The aim is to find the pressure at which SnPbO3 (cubic perovskite) has a mean nearest-neighbour distance of 2.1707 Å, within 0.0020 Å. The mean nearest-neighbour distance is calculated with LDA in CP2K 2026.2. The available settings are restricted to 0, 2, 4 and 8 GPa.

At 4 GPa, the first calculation yields 2.1619 Å. With the result too low, the search turns to the side indicated by physics: pressure usually brings the atoms closer together. Accordingly, 0 GPa is run next and returns 2.1783 Å. By a linear estimate through the last two points, the target lies at about 1.9 GPa. The next run uses 2 GPa and yields 2.1699 Å. With this result inside the tolerance of the target, the search is complete.